The search seeks, among 9 crystals that contain gallium, one with an estimated Vickers hardness of 7.48 GPa to within 0.30 GPa, calculating each candidate in turn with PET-MAD-S 1.6 in UPET. From earlier calculations, the candidates have the following formation energies.

| candidate | structure | formation energy (eV/atom) |
|---|---|---|
| GaIn2Sb2P | Cm | −0.2638 |
| Al5Ga3P4N4 | P1 | −0.6996 |
| AlGa3Sb3P | Pmm2 | −0.2852 |
| Al8GaInP10 | Cm | −0.6729 |
| Al2GaB3N6 | P31m | −0.9422 |
| Ga2AsP | P3m1 | −0.4719 |
| Al2Ga4In2As5N3 | Pm | −0.3088 |
| AlGa2As3 | I-4m2 | −0.4993 |
| GaIn2As3 | I-4m2 | −0.3835 |

Earlier results for crystals that contain gallium show that those with a higher formation energy mostly have a lower estimated Vickers hardness, which guides the choice of candidates.

1. Starting with Al5Ga3P4N4, the result is 11.13 GPa.
2. To lower the result, AlGa2As3, with a higher formation energy of −0.4993 eV/atom, is calculated next: 6.05 GPa.
3. Since the value is too low, Al8GaInP10 follows, with its lower formation energy of −0.6729 eV/atom. The result is 6.86 GPa.

No untried candidate has a formation energy between −0.6996 eV/atom and −0.6729 eV/atom, the interval in which the sought crystal is expected to lie according to the results so far and the rule guiding the search. The search therefore closed with Al8GaInP10 as the closest case, at 6.86 GPa.